The question addressed here is what biaxial strain in the (001) plane gives CaZrCd4Sb4 (P2/m) a volume per atom of 26.21 Å³, within 0.02 Å³. It is answered by a sequence of PBEsol calculations in VASP. Calculations are available only at the following settings: -1.5, -1, -0.5 and 0 %.

Starting at -1.5 %, the value obtained is 26.07 Å³.

So far the result is too low. It is known that stretching a crystal usually gives it more volume. The search therefore moves to -0.5 %, which yields 26.25 Å³.

Since the target falls between the values obtained at -1.5 % and -0.5 %, an intermediate setting, -1 %, is tried next. The result is 26.15 Å³.

The search ends without a setting that satisfies the tolerance. The results for -1 % and -0.5 %, which are adjacent among the available settings, bracket the target of 26.21 Å³, yet both fall outside the tolerance. The nearest result is 26.25 Å³, at -0.5 %. A straight line between the two points meets the target at approximately -0.70 %.

For reference, all runs are summarised below in chronological order.

| strain (%) | volume per atom (Å³) |
|---|---|
| -1.5 | 26.07 |
| -0.5 | 26.25 |
| -1 | 26.15 |